Which pressure gives Ge (diamond) the Young's modulus I want

I wanted the pressure at which Ge (diamond) has a Young's modulus of 105.77 GPa, to within 0.40 GPa. To find it, I ran PET-OMAD-S in UPET. I have 0, 1.5, 3, 4.5 and 6 GPa to choose from when setting up runs, and nothing in between.

I began with 0 GPa and got 97.97 GPa.

The next run uses 1.5 GPa and gives 100.49 GPa. I chose it because the first run, made at the extreme setting, gave a result that was too low, so only settings on one side were left.

The linear estimate from the last two points is about 4.6 GPa. I ran the closest available setting, 4.5 GPa, and got 104.79 GPa.

That step went the right way but not far enough, so I went further, to 6 GPa. It gives 106.00 GPa.

This lies within the tolerance, which ends the search after four runs.